The question for this entry: at which pressure does the mean nearest-neighbour distance of FeSi (P2_13) reach 2.2468 Å, within 0.0010 Å? We answer it with PET-OMat-S calculations in UPET. Calculations can be done at 0, 4, 8 and 12 GPa, and at no other setting.

Starting point: 0 GPa, which gives 2.2655 Å. Our last value was too high, and since pressure usually brings the atoms closer together, we know where to look next. The run at 8 GPa gives 2.2471 Å. This is within the tolerance, and the search is complete after two runs.